This page tracks a search among 8 crystals of space group I-4m2. The goal is a Debye temperature of 165 K, give or take 10 K. Candidates are calculated one by one with r2SCAN in the unnamed plane-wave code. The table below gives the known mean atomic mass of each candidate.

| candidate | mean atomic mass (u) |
|---|---|
| Ga2CuPS2 | 49.68 |
| AlGa2P3 | 43.23 |
| In2AgBiSe2 | 117.41 |
| CaCoNiGe2 | 60.59 |
| AlGa2Sb3 | 88.62 |
| CaCoNiSi2 | 42.77 |
| CaCoNiSn2 | 79.02 |
| HfPdRuSi2 | 88.43 |

Earlier results for crystals of space group I-4m2 show a trend. Those with a higher mean atomic mass mostly have a lower Debye temperature. We use this to guide the choice.

The search begins with AlGa2P3, which gives 480 K.

The result is above the target. The next candidate should have a higher mean atomic mass. We take In2AgBiSe2, whose mean atomic mass is 117.41 u, and get 159 K.

The result is close enough to the target. So this crystal is the one we wanted.